### Determination of the share of Ca replaced by Mg that gives Ca3P2O8 (R-3m) the required volume per atom

The aim is to find the share of Ca replaced by Mg at which the volume per atom of Ca3P2O8 (R-3m) reaches 11.294 Å³, within 0.080 Å³. This is determined by calculations with PBEsol in VASP 6.6.1. The set of admissible settings is restricted to 0, 33.3, 66.7 and 100 %.

At 100 %, the starting point, the calculation returns 9.675 Å³. At the extreme setting used first, the computed value is too low. The remaining settings lie on a single side, and 33.3 % is taken next. It gives 10.889 Å³.

The straight line through the two latest results crosses the target at about 11 %. Accordingly, the next run is made at 0 %, the closest available setting. It gives 11.312 Å³. The result matches the target within the tolerance, and the workflow stops after three runs.